Among 12 crystals of two elements, I look for one whose minimum direct gap is 1.4 eV within 0.2 eV. Each candidate gets its own RPBE calculation in Quantum ESPRESSO 7.5. The geometries come from a prior relaxation carried out with PBEsol. For every candidate, the mean atomic mass is known in advance and given below.

| candidate | structure | mean atomic mass (u) |
|---|---|---|
| OsSi | P2_13 | 109.16 |
| SiGe | Imm2 | 50.36 |
| TiO2 | I4_1/amd | 26.62 |
| ZnS | zinc blende | 48.72 |
| PbSe | rock salt | 143.09 |
| FeSi | P2_13 | 41.97 |
| WO3 | P-42_1m | 57.96 |
| Y2O3 | Pbcn | 45.16 |
| SiO2 | P6_222 | 20.03 |
| Si4Ge | R3m | 36.99 |
| In2O3 | Pbcn | 55.53 |
| Al2O3 | Pbcn | 20.39 |

The choice follows what earlier results show for crystals of two elements, namely that the minimum direct gap tends to fall as the mean atomic mass rises.

I start with PbSe, which gives 0.3 eV. That is too low, so I take a crystal with a lower mean atomic mass next: OsSi, whose mean atomic mass is 109.16 u. It gives 0.6 eV. Below the target. A crystal with a lower mean atomic mass comes next, WO3 with 57.96 u, giving 1.2 eV. This is the crystal I was looking for, so the search ends here.